## Locating a crystal with a chosen effective electron mass among crystals of three elements

Among 14 crystals of three elements, we seek one whose effective electron mass equals 0.312 mₑ within 0.010 mₑ. The effective electron mass is computed with PBEsol+D3 in GPAW 26.7.0, for a single candidate per run. All structures come from a preceding relaxation carried out with PBE. Previous calculations provide the minimum direct gap of all candidates, and we summarise them in the table that follows.

```
candidate          minimum direct gap (eV)
CaZn3S4 (Amm2)                        1.85
Al2TeO6 (Cmmm)                        0.43
LiBeSb (P6_3/mmc)                     1.85
Al2InN3 (P-3m1)                       2.65
Ge3SnO8 (Cmmm)                        0.77
Si3Ge3N8 (Imm2)                       2.00
AlIn2N3 (I-4m2)                       0.36
SiP2O7 (P6_3/m)                       5.83
Si2As2O (Cmc2_1)                      1.44
Ga2CdSe4 (I-4)                        1.25
AlIn2P3 (I-4m2)                       1.06
SiSb2O7 (P6_3/m)                      1.78
CaZn3Te4 (Amm2)                       1.05
Ga3PO7 (R3m)                          3.01
```

The choice is guided by earlier results for crystals of three elements. In those, crystals with a larger minimum direct gap mostly show a larger effective electron mass.

We begin with SiP2O7. Result: 0.543 mₑ.

The value exceeds the target. A candidate with a smaller minimum direct gap is Ga3PO7 (3.01 eV), and its result is 0.320 mₑ.

That meets the target of 0.312 mₑ, so the search stops with this crystal.